For BiB (zinc blende), the pressure required to bring the volume per atom to 12.8 Å³, within 0.4 Å³, was established by a series of PBEsol calculations with the unnamed code. Runs can be performed only at the settings -2, -1, 0, 3, 7, 15, 30, 50, 75 and 100 GPa, and no intermediate values are accessible.

A value of 14.9 Å³ resulted from the initial run at 50 GPa. The value obtained so far was too high. Since pressure lowers the volume per atom, the search moved to 100 GPa, which gave 12.9 Å³. With this value, the target is reproduced within the tolerance, and the search was terminated.